### Films with (100) faces: screening by ionisation energy

Target: an ionisation energy of 5.74 eV (within 0.04 eV) among 9 films with (100) faces. Candidates are calculated one at a time with PBEsol using VASP 6.6.1. Earlier calculations give the mean nearest-neighbour distance of each candidate, listed below.

```
candidate,crystal structure,film,mean nearest-neighbour distance (Å)
Al5Sb2P3(100),I-4m2,8.1 Å,2.4103
La2Zn2SbAsO2(100),–,"8 Å, As at the surface",2.3896
In5P3N2(100),Imm2,7.8 Å,2.2749
Ag3PS4(100),Pmn2_1,7.5 Å,2.1925
Si2CN4(100),Aea2,5.5 Å,1.4646
Hg3Te2Se(100),I-4m2,6.8 Å,2.7064
Si3GeC2(100),Imm2,9.6 Å,1.9474
AlGa2SbAs2(100),I-4m2,8.2 Å,2.4783
GaIn4As4P(100),I-4m2,6.3 Å,2.5574
```

Among films with (100) faces, a larger mean nearest-neighbour distance has mostly gone with a lower ionisation energy in earlier results. The choice of the next candidate relies on this, within films with (100) faces only.

The first candidate is AlGa2SbAs2(100), with an ionisation energy of 4.77 eV. The next candidate, Ag3PS4(100), has a smaller mean nearest-neighbour distance of 2.1925 Å and gives 5.72 eV. This crystal is the one sought, and the search ends after two runs.